**Search for a given surface energy among films that contain tin**

The target is a surface energy of 0.65 J/m², within 0.03 J/m², among 12 films that contain tin. Each candidate is calculated in turn with PET-OMat-S, using UPET.

From earlier calculations, the mean nearest-neighbour distance of every candidate is already known:

| candidate | crystal structure | film | mean nearest-neighbour distance (Å) |
|---|---|---|---|
| SnTe(001) | rock salt | 6.3 Å | 2.938 |
| CoPdSn2(10-10) | P-3m1 | 6.8 Å | 2.571 |
| PbSnS2(100) | C2/m | 8.2 Å | 2.676 |
| CoAgSn2(010) | Pmn2_1 | 13.8 Å | 2.648 |
| SnSb(001) | rock salt | 12.4 Å | 2.968 |
| CoCu2Au3Sn6(10-10) | P-3m1 | 10.8 Å | 2.641 |
| La2Ni2Sn(100) | P4/mbm | 7.5 Å | 2.636 |
| HfSnS4(110) | Imma | 5.1 Å | 2.414 |
| Si2GeSnC2(100) | Imm2 | 6.2 Å | 2.018 |
| CuAuSn(001) | I4/mmm | 19.2 Å | 2.739 |
| BaAu2Sn2(100) | P4/nmm | 4.8 Å | 2.892 |
| CuAg3Sn2(010) | Immm | 8.4 Å | 2.795 |

Among films that contain tin, a larger mean nearest-neighbour distance has mostly gone with a lower surface energy in earlier results, and the search uses this to choose.

The first candidate is Si2GeSnC2(100), with a surface energy of 1.45 J/m².

Too high a value calls for a larger mean nearest-neighbour distance. The candidate CoPdSn2(10-10), with 2.571 Å, is calculated next and gives 0.94 J/m².

Joining the two latest results by a straight line points to a mean nearest-neighbour distance of roughly 2.885 Å. BaAu2Sn2(100), with 2.892 Å, is nearest among those left and yields 0.51 J/m².

Linear estimate: a mean nearest-neighbour distance near 2.787 Å. The closest remaining candidate is CuAg3Sn2(010), at 2.795 Å, with a result of 0.65 J/m².

That value meets the target of 0.65 J/m², so this crystal is the one looked for.